## A target mean nearest-neighbour distance for Al2Ni5Pt (R-3m) and the pressure that yields it

At which pressure does the mean nearest-neighbour distance of Al2Ni5Pt (R-3m) reach 2.4138 Å, within 0.0010 Å? We answer this with calculations using PBE in VASP 6.6.1. The runs are limited to 0, 2, 4 and 6 GPa.

At 0 GPa, the first run gives 2.4392 Å.
The last result was too high. The next step follows from the fact that pressure usually brings the atoms closer together. We therefore try 2 GPa. The run gives 2.4303 Å.
Draw a straight line through the last two results. It meets the target near 5.7 GPa. The closest setting we can use is 6 GPa, which gives 2.4138 Å.
The tolerance is met. The search took three runs in total.